A crystal with a density of 9.72 g/cm³, to within 0.40 g/cm³, is to be found among 11 crystals that contain tantalum. Each candidate is calculated in turn with PBEsol in VASP. The candidates are listed below together with their known mean atomic mass.

```
candidate,structure,mean atomic mass (u)
HfTi6TaSi8,Pmm2,54
HfTaPb2O6,P4/mmm,87
Ta3Hg,Cu3Au type,186
Ti2TaRuO8,Pmmm,42
TaNb3C4,C2/m,63
Ta4C3N,Fmm2,97
Ta2V2WC5,R-3m,71
TaWSi2Ge2,P4mm,94
TaVSi4,Amm2,57
TaNiH,Amm2,80
TaIr2W,P4/mmm,187
```

Among crystals that contain tantalum, a higher mean atomic mass has mostly been found together with a higher density in earlier results, and the selection was guided accordingly. The search begins with Ta3Hg, which gives 17.26 g/cm³. With the result too high, Ta4C3N is taken next, as its mean atomic mass of 97 u is lower. It gives 14.41 g/cm³. A crystal with a lower mean atomic mass is required, as the last value is too high. Ti2TaRuO8, whose mean atomic mass is 42 u, yields 6.50 g/cm³. The straight line through the two latest results indicates a mean atomic mass of about 64 u. Among those left, TaNb3C4, at 63 u, is nearest. It yields 9.58 g/cm³. The target of 9.72 g/cm³ is matched within the tolerance by this crystal, and the search was closed after four runs.